The question is which of 10 crystals of space group I-4 has a Debye temperature of 522 K, within 10 K. The Debye temperature is calculated for one candidate at a time with MACE-MPA-0+D3(BJ) in MACE 0.3.16.

From earlier calculations, mean nearest-neighbour distance is available for every candidate and is given in the table below.

```
candidate   mean nearest-neighbour distance (Å)
BaSrZrTiO6                                2.147
Al2AsPO8                                  1.643
Ca2SiGeN4                                 1.937
ZrHfSiGeO8                                1.797
LuV2BiO8                                  1.856
ZrSiGePbO8                                1.805
NaAl2AgSe4                                2.474
Zn4SiGeO8                                 1.787
Hg2GeSnP4                                 2.410
In4As2PN                                  2.350
```

Among crystals of space group I-4, Debye temperature mostly falls as mean nearest-neighbour distance rises according to earlier results. This trend was used to pick the next candidate. A first calculation for Ca2SiGeN4 yields 570 K. This is too high, so a crystal with a larger mean nearest-neighbour distance is taken next: In4As2PN, with a mean nearest-neighbour distance of 2.350 Å. It gives 249 K. Too low a value is obtained, so the search moves to a smaller mean nearest-neighbour distance. BaSrZrTiO6, at 2.147 Å, gives 527 K. The result lies within tolerance, so this is the crystal being searched for.